With r2SCAN+D3(BJ) in VASP 6.6.1, 11 crystals that contain barium are calculated one at a time until a minimum direct gap within 0.10 eV of 1.85 eV is found. Before these calculations, all structures were relaxed with PBEsol.

The mean atomic mass of each candidate is already known and is listed below.

| candidate | mean atomic mass (u) |
|---|---|
| Ba3SnS5 (I4/mcm) | 76.8 |
| BaSnNCl (R3m) | 76.4 |
| BaSn2PbO6 (P4/mmm) | 67.8 |
| Ba5In4Te4S7 (Imm2) | 94.0 |
| Ba2SnO4 (I4/mmm) | 65.3 |
| Ba2PbSb2 (Cmc2_1) | 145.1 |
| BaSrP4O12 (P2/m) | 30.0 |
| Ba2PbAs2 (Cmc2_1) | 126.3 |
| BaSeS3 (P2_1/m) | 62.5 |
| Ba2PbP2 (Cmc2_1) | 108.8 |
| Ba2PbBi2 (Cmc2_1) | 180.0 |

For crystals that contain barium, previous results show that the minimum direct gap is mostly smaller where the mean atomic mass is higher. The next candidate is chosen with this in mind.

1. Candidate 1: Ba2PbBi2. Result: 0.45 eV.
2. The result falls short of the target. The next candidate therefore has a lower mean atomic mass: Ba2PbSb2 (145.1 u), which gives 0.72 eV.
3. This is too low, so a crystal with a lower mean atomic mass is taken next: Ba2PbP2, with 108.8 u. It gives 0.87 eV.
4. Since the value lies below the target, BaSnNCl is chosen for its lower mean atomic mass of 76.4 u. Its result is 1.86 eV.

This crystal is therefore the one sought, and no further candidates are examined.